The candidates are 13 crystals that contain zirconium. The goal is an elastic constant C11 of 484.71 GPa, within 10.00 GPa. Each candidate is calculated separately with PET-OMat-S in UPET. Earlier calculations give the formation energy for every candidate. They are listed below.

```
candidate    structure  formation energy (eV/atom)
LiZrTa        P6_3/mmc                       0.305
ZrHf4N5         I4/mmm                      −1.808
Zr7HfN8         I4/mmm                      −1.815
Zr5SnN8          F-43m                      −1.306
ZrMoTe8           P422                      −0.352
ZrMo2N3         P6_322                      −0.788
ZrTa2N3          P-3m1                      −1.223
ZrHgIr4          F-43m                      −0.199
ZrCo6Si2Ge4      P-6m2                      −0.429
Zr2VC         P6_3/mmc                      −0.223
ZrGaIr4          F-43m                      −0.290
ZrHf2N2            R3m                      −1.504
ZrH2            I4/mmm                      −0.597
```

The choice of candidates is guided by earlier results for crystals that contain zirconium. In these, the elastic constant C11 is mostly lower when the formation energy is higher.

Candidate one is ZrGaIr4. It yields 260.94 GPa. The value is too low. ZrHf2N2 is calculated next, because its formation energy of −1.504 eV/atom is lower. The result is 354.34 GPa. The value falls short of the target. A crystal with a lower formation energy is chosen next: Zr7HfN8, at −1.815 eV/atom. It gives 489.44 GPa. With 489.44 GPa, Zr7HfN8 meets the target. In total, three runs were made.